## Crystals of space group R3m screened for a given minimum direct gap

Calculations with MS2 in GPAW were run one candidate at a time to find which of 11 crystals of space group R3m had a minimum direct gap of 2.743 eV, within 0.080 eV. The crystal structures had been relaxed beforehand with PBE.

The following table lists the mean atomic mass, already known for each candidate.

| candidate | mean atomic mass (u) |
|---|---|
| GaAlN2 | 31.18 |
| InAlN2 | 42.45 |
| AlInAs2 | 72.91 |
| CuInS2 | 60.62 |
| B2PN | 16.65 |
| GeSiC2 | 31.18 |
| ZnHgS2 | 82.52 |
| ScAlN2 | 24.99 |
| YAlN2 | 35.98 |
| Al2AsP | 39.96 |
| GaBSbAs | 69.30 |

For crystals of space group R3m, earlier results had shown that the mean atomic mass and the minimum direct gap mostly moved in opposite directions, with a higher mean atomic mass giving a smaller minimum direct gap. We relied on this when choosing.

ScAlN2 was taken first, and its minimum direct gap came out at 3.333 eV. That was too high, so a crystal with a higher mean atomic mass came next: YAlN2, whose mean atomic mass was 35.98 u. It gave 2.542 eV. That was too low, so a crystal with a lower mean atomic mass came next: GaAlN2, whose mean atomic mass was 31.18 u. It gave 2.707 eV. That result matched 2.743 eV within the tolerance, so the search stopped after three runs.